Which pressure gives Ca3H2I4 (I4/mmm) a lattice parameter a of 8.7776 Å, to within 0.0300 Å? We find out by calculating with r2SCAN in VASP 6.6.1. Here the calculations cover 0, 1.5, 3 and 6 GPa and no other settings.

Our first try is at 0 GPa, and it comes out at 9.0504 Å. Right now we are too high. Here the physics helps: pressure usually shortens the lattice parameters. That points us to 3 GPa, which gives 8.6093 Å. We take a linear estimate through the last two runs: about 1.9 GPa. The nearest available setting, 1.5 GPa, gives 8.7926 Å. Close enough: the result sits within the tolerance, so the search ends here.

Let's put every run in one table, in the order we made them.

| pressure (GPa) | a (Å) |
|---|---|
| 0 | 9.0504 |
| 3 | 8.6093 |
| 1.5 | 8.7926 |